The question addressed here is which strain along [100] under uniaxial stress gives HfTi3Si2Ge2 (Pm) a volume per atom of 15.47 Å³, to within 0.02 Å³. Runs are carried out with PET-OMAD-S in UPET. Runs may be carried out at -2, -1, 0, +1 and +2 %, and at no other settings.

At -1 %, the starting point, the result is 15.56 Å³. It is known that stretching a crystal usually gives it more volume. With the present value too high, the search therefore moves to -2 %, which returns 15.48 Å³. This is within tolerance of the target, so the search ends here.